This part asks at which pressure the lattice parameter a of GaBP2 (P-4m2) comes to 3.479 Å, with a tolerance of 0.003 Å. To answer this, calculations were run with PBE in CP2K 2026.2. No settings other than 0, 1.5, 3 and 4.5 GPa can be used in the calculations.

The search starts at 0 GPa, where the result is 3.505 Å. The current result is too high. From physics it is known that pressure usually shortens the lattice parameters. Following this, the next run used 3 GPa and gave 3.472 Å. Since the target falls between the values at 0 GPa and 3 GPa, a run is made at 1.5 GPa, which lies in between. This gives 3.488 Å. Between 1.5 GPa and 3 GPa there are no further settings to try, and the target of 3.479 Å lies between their results without either being within the tolerance. The closest result is 3.472 Å, obtained with 3 GPa. A straight line between the two points crosses the target at about 2.3 GPa.